We look for the biaxial strain in its plane that brings the work function of ZrSnSe4 (single layer) to 5.95 eV. A deviation of 0.01 eV is allowed. The method is r2SCAN, in GPAW 26.7.0. All structures had been relaxed with PBEsol first. That is a different method from the one used here. The choice of setting is limited to -1.6, -0.8, 0, +0.8 and +1.6 %.

Start at 0 %. The result is 6.03 eV. This is above the target. With only one run, the direction is unclear. So we also run at +0.8 %. The result is 6.10 eV. A linear estimate from the last two runs gives about −0.91 %. The closest setting we can use is −0.8 %. The result is 5.95 eV. That is close enough. The search took three runs.